The aim here is to find the pressure at which the minimum direct gap of Cs2PbSe3 (C2/m) equals 0.826 eV to within 0.070 eV. The calculations use GLLB-SC as implemented in GPAW 26.7.0. The crystal structures used in these calculations had previously been relaxed with PBEsol. Calculations are available only at 0, 1.5, 3 and 6 GPa.

The first run, at 0 GPa, gives 1.969 eV. A value that is too high at the extreme setting of the range leaves only one direction open. The search continued with 3 GPa and obtained 0.810 eV. With this result inside the tolerance, the search is complete. An interpolation between the calculated points puts exactly 0.826 eV at about 2.96 GPa.